### Identifying a crystal with a prescribed Young's modulus among crystals of space group P2/m

We searched among 11 crystals of space group P2/m for one with a Young's modulus of 212.49 GPa, within 9.00 GPa, calculating the Young's modulus with SevenNet-l3i5 in SevenNet for one candidate at a time.

The following table gives, for each candidate, the volume per atom known from earlier calculations.

| candidate | volume per atom (Å³) |
|---|---|
| Fe3NiSb4 | 17.119 |
| HfNbRu2O8 | 11.673 |
| CoNi2Pt | 12.246 |
| HfV2MoN4 | 9.971 |
| Ti6TaWC8 | 10.391 |
| HfZn4SnO8 | 12.105 |
| SrCaMg4Bi4 | 31.869 |
| CsLuSeS | 30.076 |
| LuYF6 | 14.478 |
| TiMo3 | 15.796 |
| MgZnSi2O6 | 9.828 |

Among crystals of space group P2/m, earlier results indicate that a larger volume per atom is mostly accompanied by a lower Young's modulus. This relation was used to select the next candidate.

1. We began with HfV2MoN4, for which the calculation yields 269.58 GPa.
2. The value exceeds the target, and we therefore selected LuYF6, whose volume per atom of 14.478 Å³ is larger. Its calculation gives 112.14 GPa.
3. A straight line through the last two results puts the target at a volume per atom of about 11.605 Å³. Of the candidates left, HfNbRu2O8 comes nearest, with 11.673 Å³. It gives 204.04 GPa.

With agreement within the tolerance, this crystal is the one sought, found after three runs.